For NaNO2 (Imm2) we seek the pressure that brings its band gap to 4.352 eV, allowing a tolerance of 0.020 eV. The calculations are run with HSE06@PBE in GPAW 26.7.0. It should be borne in mind that the atomic positions and cell shapes come from a prior relaxation with PBEsol. The settings at which a run can be made are 0, 2.5, 5 and 10 GPa, and none besides.

The first run, at 0 GPa, gives 4.389 eV.
The opening run, at an extreme setting, gave too high a value. That leaves settings on a single side. Next is 5 GPa, with a result of 4.208 eV.
The target lies between the results at 0 GPa and 5 GPa, so the next run is at 2.5 GPa, between the two. It gives 4.294 eV.
The search therefore ends without a setting that satisfies the tolerance. Settings 0 GPa and 2.5 GPa are neighbours and their results bracket 4.352 eV, yet both miss it by too much. The best we can offer is 0 GPa, with 4.389 eV, and a linear estimate puts the target at about 1.0 GPa.